For SiC (wurtzite), the biaxial strain in the (10-10) plane giving a mean nearest-neighbour distance of 1.871 Å, within 0.001 Å, was sought. The runs used PBE+D3(BJ) in Quantum ESPRESSO. Runs were available for -2.25, -1.5, -0.75 and 0 %, and only for these.

The run at −2.25 % came first and yielded 1.854 Å.
It is known that stretching a crystal usually moves its atoms apart. With the value too low, −0.75 % was chosen next and gave 1.871 Å.
Since this met the target within the tolerance, the search was complete after two runs.